## Selection by Debye temperature among crystals that contain phosphorus

The Debye temperature of 12 crystals that contain phosphorus is calculated one candidate at a time, with PBEsol in the unnamed code, until one comes within 9.00 K of 399.83 K. The candidates and their mean nearest-neighbour distances, taken from earlier calculations, are as follows.

| candidate | structure | mean nearest-neighbour distance (Å) |
|---|---|---|
| GaBP2 | R3m | 2.0681 |
| Li5MoAsPN | Pmmm | 2.1655 |
| Al3CuP2Te2 | P-4m2 | 2.4428 |
| Al2GaIn2B3P8 | Pm | 2.1649 |
| Sr3Si2P4 | C2/c | 2.5083 |
| VWPC | R3m | 2.1736 |
| Zn3In3AsP2Te3 | Cm | 2.4713 |
| Al2InAs2P | I-4m2 | 2.4551 |
| Y2TaP3O | Immm | 2.3858 |
| Hf2AsP | P6_3/mmc | 2.5885 |
| Al4SbAsP2 | Pmm2 | 2.4328 |
| Ga4AsP3 | Cm | 2.3622 |

Previous results for crystals that contain phosphorus show mean nearest-neighbour distance and Debye temperature varying in opposite directions in most cases, those with a larger mean nearest-neighbour distance having a lower Debye temperature. This was used to direct the search.

The first candidate is VWPC, with a calculated Debye temperature of 494.37 K. The value exceeds the target. The next candidate therefore has a larger mean nearest-neighbour distance: Ga4AsP3, at 2.3622 Å, which gives 403.75 K. This crystal is therefore the one sought.